Target: a density of 4.027 g/cm³ for ZnS (wurtzite), within 0.008 g/cm³. Variable: biaxial strain in the (0001) plane. Method: r2SCAN in VASP. Only the settings 0, +0.75, +1.5 and +2.25 % are accessible to the calculations.

The first run, at 0 %, gives 4.134 g/cm³.

With the result too high, the search turns to the side indicated by physics: stretching a crystal usually lowers its density. Accordingly, +1.5 % is run next and returns 4.044 g/cm³.

The last step moved the value in the right direction but not far enough. The next run goes further, to +2.25 %, and gives 4.003 g/cm³.

Neither +1.5 % nor +2.25 % reaches the tolerance, although the target of 4.027 g/cm³ lies between their results and the two settings are neighbours. The search therefore ends without a match. Closest: +1.5 %, with 4.044 g/cm³. By linear interpolation, the target would be reached at about +1.81 %.